At which share of Si replaced by Ge does the bulk modulus of MnFe2Si (Heusler) come to 247.2 GPa, to within 1.0 GPa? We answer this question with PBEsol calculations in the unnamed plane-wave code. The search is restricted to the settings at which runs can be performed, namely 0, 33.3, 66.7 and 100 %.

Starting at 33.3 %, we obtain 257.4 GPa. This value is too high. One run alone cannot show which way to go, so we next calculate at 0 %, with the result 264.7 GPa. Drawing a straight line through the two most recent points, we expect the target at roughly 80 %. The closest setting we can use is 66.7 %. It gives 250.1 GPa. We have moved the right way but have not yet gone far enough. A run at 100 % gives 243.7 GPa. Between the neighbouring settings 66.7 % and 100 % the result passes through the target value 247.2 GPa, but neither setting brings it within the tolerance. The best available choice is 66.7 %, which gives 250.1 GPa. A linear estimate between the two results places the target near 82 %.